**A search among crystals of space group Pm that contain sulfur for a given effective hole mass: progress report**

This search covers 14 crystals of space group Pm that contain sulfur. The aim is an effective hole mass of 0.48 mₑ, with a tolerance of 0.01 mₑ, and the effective hole mass is computed with LDA in VASP 6.6.1 for one candidate at a time.

Earlier calculations already give the band gap for every candidate. These values are collected here.

| candidate | band gap (eV) |
|---|---|
| Zn5Cd3S8 | 1.5 |
| Zn8Cd2Te3Se4S3 | 0.5 |
| MgZnCd4Se5S | 0.8 |
| MgZnCd4SeS5 | 1.3 |
| Mg3Zn5S8 | 2.3 |
| Mg3Zn4CdS8 | 2.1 |
| Zn5Cd2HgS8 | 1.1 |
| Th2Se3S3 | 1.3 |
| Mg3Zn2Cd3S8 | 1.8 |
| Mg3ZnCd4S8 | 1.7 |
| MgZnCd4Se3S3 | 1.0 |
| Zn3BeCd4S8 | 1.5 |
| Zn8Cd2TeSe4S5 | 0.9 |
| Zn8Cd2Te5Se4S | 0.4 |

For crystals of space group Pm that contain sulfur, previous results suggest that the band gap and the effective hole mass tend to rise together: a larger band gap mostly means a larger effective hole mass. The search makes use of this.

For the first candidate, MgZnCd4SeS5, the result is 0.34 mₑ. The result is below the target, which points to a crystal with a larger band gap. Next is Mg3ZnCd4S8 (1.7 eV), giving 0.46 mₑ. The last two results define a straight line that reaches the target at a band gap of about 1.8 eV. Among those left, Mg3Zn2Cd3S8 is closest (1.8 eV), and its result is 0.48 mₑ. This crystal is the one we were looking for, so the search stops here.